**Finding the pressure that gives AlGaSbAs (R3m) a chosen band gap**

The target is a band gap of 0.311 eV for AlGaSbAs (R3m), within 0.010 eV, and the variable to adjust is the pressure. Each run was a calculation with PBE in VASP. The calculations were limited to the settings 0, 1, 2 and 3 GPa. Any answer therefore refers to one of these values rather than to a point in between.

Starting at 0 GPa gives a value of 0.237 eV.

The first run used the setting at one end of the available range, and the value it gave was too low. This meant that only the settings on one side of it were left to try, so the next run used 1 GPa, which gave 0.318 eV. The result is within the tolerance of the target, so the search finished after two runs.